Calculations with PBE+D4 (CP2K) were used to establish which share of S replaced by Se brings the band gap of Li3PS4 (I-42m) to 1.845 eV, with a tolerance of 0.040 eV. Only the settings 0, 25, 50, 75 and 100 % were accessible in the calculations.

The first run, at 0 %, gives 2.767 eV. Here the opening run sat at a limit of the range and came out too high. The search therefore turns to the remaining side, where 25 % gives 2.409 eV.

Next, 75 % is chosen as the available setting nearest to 64 %, where a straight line through the last two results meets the target. It gives 1.925 eV. A further step in the same direction, to 100 %, gives 1.744 eV. The settings 75 % and 100 % are neighbours among those available, and the target of 1.845 eV lies between their results. Neither result is within the tolerance, however. The closer of the two is 75 %, with 1.925 eV, and a straight line between the two results reaches 1.845 eV at about 86 %.